## Mean nearest-neighbour distance of Nb3Sn (Cu3Au type) as a function of shear strain between [001] and [110]

At which shear strain between [001] and [110] does the mean nearest-neighbour distance of Nb3Sn (Cu3Au type) equal 2.9371 Å, within 0.0020 Å? PBEsol calculations in GPAW are used to answer this. Runs are available at 0, +1.2, +2.4 and +3.6 % and at no intermediate or further settings.

The first run, at 0 %, gives 2.9485 Å. With the first run at the edge of the range giving too high a value, the search could only move in one direction. +2.4 % was therefore used next and gave 2.9236 Å. From the last two runs, a linear estimate gives roughly +1.1 %. The next run is therefore at +1.2 %, the nearest possible setting, and gives 2.9360 Å. This is within the tolerance, so the search ends after three runs.